Crystals of three elements screened by effective hole mass

Calculations with r2SCAN+D4 in VASP 6.6.1 are used to find which of 9 crystals of three elements has an effective hole mass of 0.13 mₑ. Candidates are taken one by one, and a deviation of up to 0.02 mₑ is accepted. The structures come from an earlier relaxation with PBE+D3(BJ).

For each candidate, the minimum direct gap is already known from previous calculations. The table lists these values.

| candidate | minimum direct gap (eV) |
|---|---|
| Al2SeS (P6_3mc) | 2.7 |
| Sb4Te3S3 (Cm) | 0.4 |
| Ga5InTe6 (Cm) | 1.0 |
| AgSO3 (P2_1/m) | 1.8 |
| GaIn3Se4 (Pm) | 0.7 |
| Al4Se3S (P3m1) | 2.7 |
| GaInS2 (P-6m2) | 1.4 |
| Bi4Se5S (C2/m) | 0.4 |
| Bi3SbTe6 (Cm) | 0.3 |

Previous results for crystals of three elements suggest a link: a larger minimum direct gap mostly comes with a larger effective hole mass. The choice of candidates follows this.

First comes GaInS2, with an effective hole mass of 0.41 mₑ. Since the value is too high, GaIn3Se4 is chosen next for its smaller minimum direct gap, 0.7 eV. It gives 0.20 mₑ. The value lies above the target, so the next candidate needs a smaller minimum direct gap. Sb4Te3S3, with 0.4 eV, gives 0.13 mₑ. The result meets the target value 0.13 mₑ. This crystal is the one sought, found after three runs.